Step by step: choosing the pressure for a wanted mean nearest-neighbour distance in Si4Sn3C (Pm)

For Si4Sn3C (Pm), we looked for the pressure at which the mean nearest-neighbour distance was 2.2265 Å, give or take 0.0008 Å. We ran PBEsol in VASP at one setting after another. We restricted ourselves to 0, 0.5, 1 and 2 GPa, because no calculations could be carried out at any other setting.

We started at 0 GPa and got 2.2303 Å. We were too high at this stage. Since pressure usually brings the atoms closer together, we moved to 0.5 GPa, on the side that should correct this. That run gave 2.2262 Å. Since this was close enough to the target of 2.2265 Å, no further runs were needed. An interpolation between the runs put the exact value of 2.2265 Å at about 0.463 GPa.